Mn3FeNiPd3 (Imm2): strain along [100] under uniaxial stress required for a given uniaxial stress

The aim was to find the strain along [100] under uniaxial stress at which the uniaxial stress of Mn3FeNiPd3 (Imm2) reached −2.6 GPa, within 0.3 GPa. This was determined by calculations with PBEsol in the unnamed code. Only the settings -3, -1.5, +1.5 and +3 % were open to calculation.

Starting at +3 %, the calculation returned 2.9 GPa. +1.5 % was tried next and gave 1.4 GPa. It had been chosen because the value was too high and because more stretching needs more tensile stress. From the last two runs, a linear estimate placed the target at roughly −2.5 %. The nearest setting available was −3 %, which gave −2.6 GPa. This was within the tolerance, and the search ended.